Which of 15 crystals of three elements has a volume per atom of 26.0 Å³, within 0.7 Å³? We calculate the volume per atom with r2SCAN in VASP 6.6.1, one candidate at a time. Each candidate comes with a known mean atomic mass, listed here:

| candidate | mean atomic mass (u) |
|---|---|
| CdPbO3 (R-3c) | 74 |
| Hf2AlC (Imm2) | 99 |
| GeTe2O6 (P2_1/c) | 47 |
| Zn3PbS4 (Pm-3m) | 66 |
| KSnSb (P6_3mc) | 93 |
| HfPt2Sn (Heusler) | 172 |
| Cd4TeS3 (Pm-3m) | 84 |
| GaIn4N5 (I-4) | 60 |
| Zr4CuAg (C2/m) | 89 |
| MgSiO3 (R3c) | 20 |
| Na4Ag5P3 (P-1) | 60 |
| Y2Hf2O7 (C2/m) | 59 |
| SrCdHg2 (Heusler) | 150 |
| MgSnO2 (Imma) | 44 |
| ZnSnTe2 (R-3m) | 110 |

Earlier results for crystals of three elements link the two properties: a higher mean atomic mass mostly comes with a larger volume per atom. This holds for crystals of three elements, and we use it to guide the choice. The first candidate is Zn3PbS4. Its volume per atom comes out as 19.0 Å³. That is too low. So next we pick a crystal with a higher mean atomic mass: Hf2AlC, at 99 u. It gives 15.5 Å³. This is further from the target than before, even though Hf2AlC was chosen by the rule of thumb. Clearly the mean atomic mass is not the only thing that matters. We keep going. We are below the target. So we look for a higher mean atomic mass. SrCdHg2, at 150 u, gives 26.3 Å³. That is close enough to 26.0 Å³. This crystal is the one we wanted.